# Finding the pressure that gives Ni2Pt2Si3Ge (Pm) the change in volume per atom I want

The aim is to locate the pressure for which the change in volume per atom of Ni2Pt2Si3Ge (Pm) comes to −2.146 % within 0.300 %, using PET-MAD-S 1.6 in UPET 0.3.1. The calculations can only be done at 2.5, 5, 7.5 and 10 GPa, not at values in between.

A first calculation at 10 GPa comes out at −5.428 %. The first run used the setting at the very end of the range, and its result was too low, so the search continued with the settings on the only side left, beginning with 5 GPa. It gave −2.942 %. A straight line through the last two runs reaches the target at about 3.4 GPa. The nearest available setting is 2.5 GPa, which gives −1.534 %. No available setting hits the target. The neighbouring settings 2.5 GPa and 5 GPa bracket −2.146 %, yet both miss it by more than the tolerance, with 2.5 GPa coming closest at −1.534 %. Interpolating linearly between them puts the target at roughly 3.6 GPa.